Locating a wanted maximum zone-centre phonon frequency without LO shift among crystals that contain palladium

The task is to find which of 10 crystals that contain palladium has a maximum zone-centre phonon frequency without LO shift of 368 cm⁻¹, to within 10 cm⁻¹. Calculations with PET-OMat-S in UPET 0.3.1 give the maximum zone-centre phonon frequency without LO shift of one candidate at a time. Previous calculations fix the mean nearest-neighbour distance of every candidate. The table below gathers these results.

<table>
<tr><th>candidate</th><th>structure</th><th>mean nearest-neighbour distance (Å)</th></tr>
<tr><td>Ni3PdSiGe</td><td>Pmma</td><td>2.39</td></tr>
<tr><td>Mn4Fe3Pd3Pt2</td><td>P2/m</td><td>2.67</td></tr>
<tr><td>NiPdGe</td><td>P6_3/mmc</td><td>2.52</td></tr>
<tr><td>Li3Fe3PdO8</td><td>R-3m</td><td>2.07</td></tr>
<tr><td>NiPd3Si3Ge</td><td>Pm</td><td>2.41</td></tr>
<tr><td>PdIr4Si</td><td>P-6m2</td><td>2.55</td></tr>
<tr><td>Co2NiPd</td><td>Pmmm</td><td>2.45</td></tr>
<tr><td>YPdC2</td><td>Amm2</td><td>1.87</td></tr>
<tr><td>Pd12Sn3Sb</td><td>Pmm2</td><td>2.81</td></tr>
<tr><td>Mn3Ni2Pd</td><td>P2/m</td><td>2.54</td></tr>
</table>

The choice follows a trend from earlier results for crystals that contain palladium: those with a larger mean nearest-neighbour distance mostly have a lower maximum zone-centre phonon frequency without LO shift.

The first candidate is Co2NiPd, and its maximum zone-centre phonon frequency without LO shift is 243 cm⁻¹.

Too low, so we pick a crystal with a smaller mean nearest-neighbour distance. The choice is Ni3PdSiGe, at 2.39 Å, which gives 398 cm⁻¹.

A linear estimate calls for a mean nearest-neighbour distance of about 2.40 Å. The nearest candidate still untried is NiPd3Si3Ge, at 2.41 Å, and its result is 373 cm⁻¹.

This crystal is the one the search looks for, so the search ends.